### Screening films that contain aluminium for a target ionisation energy

Which of 8 films that contain aluminium has an ionisation energy of 4.889 eV, within 0.020 eV? The ionisation energy is calculated with rev-vdW-DF2 in CP2K, one candidate at a time.

The table below lists the band gap of every candidate, taken from earlier calculations.

```json
[
  {"candidate": "Al5B5Sb2N8(11-20)", "crystal structure": "–", "film": "7 Å, Sb at the surface", "band gap (eV)": 1.04},
  {"candidate": "Al5B5As2N8(11-20)", "crystal structure": "–", "film": "7 Å, As at the surface", "band gap (eV)": 1.38},
  {"candidate": "AlBN2(11-20)", "crystal structure": "–", "film": "7 Å, N at the surface", "band gap (eV)": 2.42},
  {"candidate": "Al2CS(11-20)", "crystal structure": "R-3m", "film": "6.4 Å", "band gap (eV)": 0.42},
  {"candidate": "SrAlGaS4(100)", "crystal structure": "P4/nbm", "film": "11.0 Å", "band gap (eV)": 2.59},
  {"candidate": "Al5B5P2N8(11-20)", "crystal structure": "–", "film": "7 Å, P at the surface", "band gap (eV)": 1.69},
  {"candidate": "AlGaAsN(11-20)", "crystal structure": "P3m1", "film": "3.6 Å", "band gap (eV)": 2.15},
  {"candidate": "YSc3Al2In3N9(010)", "crystal structure": "–", "film": "7 Å, Al at the surface", "band gap (eV)": 0.70}
]
```

Among films that contain aluminium, a larger band gap mostly goes with a higher ionisation energy, according to earlier results. We use this to choose the next candidate.

We begin with SrAlGaS4(100). Its ionisation energy comes out as 6.536 eV.

To bring the value down, we pick a crystal whose band gap is smaller: YSc3Al2In3N9(010), at 0.70 eV. The result is 4.897 eV.

The search is therefore complete after two runs, and this crystal is the answer.